A crystal is sought among 8 crystals that contain sodium whose Debye temperature lies within 9.00 K of 175.08 K. The candidates are calculated in turn with PBEsol, run in SIESTA.

Known mean atomic masses of the candidates:

| candidate | structure | mean atomic mass (u) |
|---|---|---|
| Cs3NaCl4 | Pm-3m | 70.4 |
| K2Na3Cl5 | I4/mmm | 32.4 |
| Na6Se2ClO8F | Fm-3m | 26.6 |
| NaPb3 | Cu3Au type | 161.1 |
| NaScTeS | R3m | 56.9 |
| NaGe3 | Cu3Au type | 60.2 |
| NaAlO2 | R-3m | 20.5 |
| NaSn3 | Cu3Au type | 94.8 |

For crystals that contain sodium, earlier results suggest that a higher mean atomic mass usually comes with a lower Debye temperature, so the choice follows that trend. We start with NaAlO2, which gives 818.60 K. The value is too high. Moving to a higher mean atomic mass, we calculate NaPb3, whose mean atomic mass is 161.1 u, and obtain 122.58 K. The value is too low. Moving to a lower mean atomic mass, we calculate Cs3NaCl4, whose mean atomic mass is 70.4 u, and obtain 156.16 K. The result is below the target. The next candidate should have a lower mean atomic mass, and NaGe3 (mean atomic mass 60.2 u) gives 237.53 K. After four runs, the search stops. The guiding rule, applied to the results so far, calls for a mean atomic mass between 60.2 u and 70.4 u, and no candidate that remains untried has a mean atomic mass in that interval. The nearest value was found for Cs3NaCl4: 156.16 K.